## A wanted volume per atom for PbSe (rock salt): finding the right isotropic strain

Here it is shown how the isotropic strain can be found at which the volume per atom of PbSe (rock salt) equals 30.51 Å³ to within 0.20 Å³. Each run is a calculation with PBE in the unnamed plane-wave code. It should be kept in mind that runs are possible at -1.5, 0, +0.5 and +2.5 % and at no other settings.

First, the calculation is run at 0 %, giving 30.05 Å³.

The result obtained so far is too low. This can be corrected by using the fact that a stretched lattice has more volume per atom. On that basis +0.5 % is chosen, giving 30.50 Å³.

The target is therefore met within the tolerance, and the search ends here after two runs.